I looked for the biaxial strain in the (11-20) plane that gives BaSr2Ti2SnO9 (P3m1) an effective hole mass of 1.210 mₑ, allowing 0.010 mₑ either way. The calculations use rSCAN in VASP. The crystal structures were relaxed beforehand with PBE, not with the method used here. The available runs cover 0, +1, +2 and +3 % and nothing in between.

The run at 0 % comes out at 1.167 mₑ. My first run used a setting at one end of the available range, and the value came out too low. That left only the settings on one side. I ran +2 % next, and it gave 1.264 mₑ.

The linear estimate from the last two points is +0.9 %. I take +1 % as the nearest available setting. It gives 1.238 mₑ. This search has no successful setting. Between the neighbouring settings 0 % and +1 % the result passes the target of 1.210 mₑ, but neither run lands within the tolerance. I record +1 %, at 1.238 mₑ, as the closest. A straight line between the two results crosses the target at about +0.6 %.

Each run discussed in this entry appears in the following table, in the order it was made.

```
strain (%)  hole mass (mₑ)
0                    1.167
2                    1.264
1                    1.238
```